### Finding the share of W replaced by Re that gives W3MoTe8 (Pm) the wanted density

At what share of W replaced by Re does W3MoTe8 (Pm) reach a density of 9.470 g/cm³, within 0.008 g/cm³? To find out, I run calculations with PBE+D3(BJ) in VASP. The calculations can be set up at 0, 33.3, 66.7 and 100 %, and at no other settings.

First run: at 0 %, the value is 9.359 g/cm³.

Only one direction is open now. The first run used the setting at the edge of the range and fell short, so the next run uses 33.3 %. Its result is 9.398 g/cm³.

A straight line through the last two runs reaches the target at about 95 %. The nearest available setting is 100 %, which gives 9.529 g/cm³.

Linearly, the last two runs point to about 70 %. The run at 66.7 %, as close as the settings allow, gives 9.474 g/cm³.

The result is within the tolerance, so no further runs are needed. The search took four runs in total.